The aim of this search is to find which of 8 crystals that contain gallium has an effective hole mass of 0.5 mₑ, within 0.1 mₑ. The effective hole mass is calculated for one candidate at a time with PBEsol in GPAW. The structures used here were relaxed beforehand with r2SCAN.

Earlier calculations give the following values of the minimum direct gap for the candidates.

| candidate | minimum direct gap (eV) |
|---|---|
| YGa2InN4 (I-4) | 1.611 |
| ZnGa2S4 (I-4) | 2.325 |
| Ga5As4P (Cm) | 0.699 |
| Al2GaAsP2 (Imm2) | 1.568 |
| AlGaIn6Se8 (Amm2) | 0.383 |
| ZnGaInTe4 (I-4) | 0.939 |
| GaBSbAs (R3m) | 0.856 |
| Al5GaAs5P (Cm) | 1.608 |

Within crystals that contain gallium, earlier results suggest that the effective hole mass is mostly larger where the minimum direct gap is larger. The candidates are chosen with this in mind.

The first candidate is YGa2InN4, whose effective hole mass comes out as 1.3 mₑ. Since the value exceeds the target, the next candidate was chosen with a smaller minimum direct gap. This is AlGaIn6Se8, at 0.383 eV, and the result was 0.4 mₑ. As this agrees with the target of 0.5 mₑ, the crystal in question is the one sought, found after two runs.